### Target mean nearest-neighbour distance for Al6CoRhRu4 (P4mm) and the biaxial strain in the (001) plane that gets there

The question is at what biaxial strain in the (001) plane the mean nearest-neighbour distance of Al6CoRhRu4 (P4mm) reaches 2.5659 Å, to within 0.0010 Å. It is answered by calculations with PBEsol in VASP. We can run at 0, +0.75, +1.5 and +2.25 % and at no other settings.

First run at 0 %: 2.5490 Å.

Current result too low. Physically, stretching a crystal usually moves its atoms apart. That points towards +1.5 %, which returns 2.5653 Å.

Inside the tolerance, so no further runs are needed. Two runs in all.